Identification of a crystal of prescribed minimum direct gap among crystals of three elements

The question is which of 12 crystals of three elements has a minimum direct gap of 2.3 eV, within 0.1 eV. Candidates were calculated one after another with r2SCAN using GPAW. The crystal structures had previously been relaxed with PBEsol. The candidates are listed below together with their known mean atomic mass.

| candidate | mean atomic mass (u) |
|---|---|
| AlGa2N3 (R3) | 35 |
| TiGeO3 (cubic perovskite) | 34 |
| YInN2 (R-3m) | 58 |
| YScN2 (P-4m2) | 40 |
| YGa5N6 (Cm) | 43 |
| Al5GaSb6 (P3m1) | 78 |
| TiAu4S4 (I-42m) | 107 |
| SiPbC2 (P6_3mc) | 65 |
| TaSbO5 (Pmc2_1) | 55 |
| ZnPbO2 (P4/nmm) | 76 |
| Ba2ZnN2 (I4/mmm) | 74 |
| Mg4AsCl5 (P-62m) | 35 |

In the search, use was made of the tendency, seen in earlier results for crystals of three elements, of a higher mean atomic mass to go mostly with a smaller minimum direct gap.

The first candidate is TaSbO5, whose minimum direct gap was calculated as 1.5 eV.

Too low a result led to the choice of a crystal with a lower mean atomic mass, namely AlGa2N3 (35 u), which yielded 3.2 eV.

A straight line through the last two results indicates a mean atomic mass near 46 u. Among those left, YGa5N6 (43 u) is nearest and gave 2.3 eV.

This crystal was therefore identified as the one sought, after three runs.